**Finding the strain along [11-20] under uniaxial stress at which Sb2Te3 (R-3m) reaches a target uniaxial stress**

Here is how I found the strain along [11-20] under uniaxial stress at which Sb2Te3 (R-3m) has a uniaxial stress of 0.3 GPa, to within 0.1 GPa. All runs were done with PBE+D3(BJ) in VASP. Bear in mind that the calculations can be set up at -1.5, -0.75, +0.75 and +1.5 % and at no other settings.

I started at +1.5 % and got 0.7 GPa.

Since the value was too high and more stretching needs more tensile stress, the sensible next step was -0.75 %. It gave -0.4 GPa.

From a linear estimate based on the last two runs, the target should lie near +0.68 %, so I went to the nearest available setting, +0.75 %, and got 0.4 GPa.

Since this lies within the tolerance, the search was complete after three runs.